A crystal with a chosen band gap among crystals that contain indium

To find, among 13 crystals that contain indium, the one with a band gap of 0.458 eV, within 0.050 eV, I calculated the candidates one by one using LDA in GPAW 26.7.0. Before these calculations, the structures were relaxed with PBE.

I started from the known mean atomic mass of each candidate, listed in the table below.

```json
[
  {"candidate": "Ga2InN3", "structure": "Cm", "mean atomic mass (u)": 49},
  {"candidate": "InNi", "structure": "CsCl type", "mean atomic mass (u)": 87},
  {"candidate": "Al2GaInN4", "structure": "Pmm2", "mean atomic mass (u)": 37},
  {"candidate": "InSn3", "structure": "I4/mmm", "mean atomic mass (u)": 118},
  {"candidate": "InAgW2O8", "structure": "I-4", "mean atomic mass (u)": 60},
  {"candidate": "Al2In2CdHgO8", "structure": "Pm", "mean atomic mass (u)": 52},
  {"candidate": "AlGa2InP4", "structure": "Pm", "mean atomic mass (u)": 51},
  {"candidate": "Ga2In4Sb3As3", "structure": "P-4m2", "mean atomic mass (u)": 99},
  {"candidate": "In4Sb3As", "structure": "P-4m2", "mean atomic mass (u)": 112},
  {"candidate": "Al2In2As3P", "structure": "Pmm2", "mean atomic mass (u)": 67},
  {"candidate": "AlGaInBN4", "structure": "Pm", "mean atomic mass (u)": 35},
  {"candidate": "Al2InBN4", "structure": "P3m1", "mean atomic mass (u)": 29},
  {"candidate": "AlIn3P4", "structure": "P-43m", "mean atomic mass (u)": 62}
]
```

In earlier results for crystals that contain indium, the ones with a higher mean atomic mass mostly have a smaller band gap, so I picked candidates with that in mind.

The search began with AlGa2InP4, at 1.104 eV. Being too high, the result pointed to a crystal with a higher mean atomic mass. That was Ga2In4Sb3As3, at 99 u, with a result of 0.000 eV. On a straight line through the previous two points the target falls at a mean atomic mass of about 79 u. Taking the nearest candidate left, InNi (87 u), gave 0.000 eV. That is too low, so next I took a crystal with a lower mean atomic mass: InAgW2O8, whose mean atomic mass is 60 u. It gave 0.726 eV. The last two results, joined by a straight line, point to a mean atomic mass of about 70 u. Among the remaining crystals Al2In2As3P is closest, with 67 u, and it gave 0.482 eV. This is therefore the crystal the search was meant to find, reached after five runs.